### Matching a required band gap within a set of crystals that contain nitrogen

Among 13 crystals that contain nitrogen, a crystal with a band gap of 3.188 eV, within 0.200 eV, was sought. Candidates were calculated one after another using PBEsol0 in VASP 6.6.1. All structures used here had been relaxed beforehand with PBEsol. The candidates and their known mean atomic mass were as follows.

| candidate | structure | mean atomic mass (u) |
|---|---|---|
| Si2GeN4 | P2_1/m | 26.4 |
| AlBN2 | P-4m2 | 16.5 |
| Sr6SeCN2 | P4/mmm | 64.5 |
| YSc2AlN4 | P4/mmm | 32.7 |
| YScAl2In2N6 | P3m1 | 41.8 |
| Ge3N4 | P31c | 39.1 |
| Al3AsPN | P3m1 | 33.5 |
| Sc2GaN3 | I4/mmm | 33.6 |
| AlN | wurtzite | 20.5 |
| YScAl2N4 | C2 | 30.5 |
| Sr6TeCN2 | P4/mmm | 69.3 |
| Zr2HfSn3N8 | C2/m | 59.2 |
| YAlIn2N4 | R3m | 50.2 |

Candidates were picked using a trend seen in earlier results for crystals that contain nitrogen, where those with a higher mean atomic mass mostly showed a smaller band gap.

The first candidate was Sr6SeCN2, with a band gap of 1.121 eV. To bring the value up toward the target, YAlIn2N4 was taken next for its lower mean atomic mass of 50.2 u. The result was 3.140 eV. This crystal was accepted as the one sought, which ended the search.